**Finding the pressure that gives Pt3Sn (Cu3Au type) the wanted lattice parameter a**

At which pressure does the lattice parameter a of Pt3Sn (Cu3Au type) reach 4.030 Å, within 0.002 Å? I ran PBE calculations in CP2K 2026.2 to find out. For this check, the available settings are 0, 2.5, 5 and 7.5 GPa, so the answer has to come from one of those.

First run at 0 GPa: 4.076 Å.

Pressure usually shortens the lattice parameters. Given that the value is too high, 2.5 GPa is the sensible next setting, and it gives 4.059 Å.

A linear estimate gives about 6.8 GPa. The closest available setting is 7.5 GPa, with 4.029 Å.

Close enough to the target of 4.030 Å. Done after three runs.